Calculations at the PBEsol level in GPAW 26.7.0 were used to locate the pressure at which TaNb2VO10 (Cm) attains an effective hole mass of 2.2 mₑ, to within 0.1 mₑ. Runs can be carried out only at 0, 2.5, 5 and 10 GPa, with no intermediate settings.

A first calculation at 0 GPa gives a value of 2.9 mₑ.

With the first run placed at one end of the range of settings and its result too high, all remaining candidates lie on a single side. Among them, 2.5 GPa comes next, and it gives 2.2 mₑ. The value is within the tolerance, which ends the search.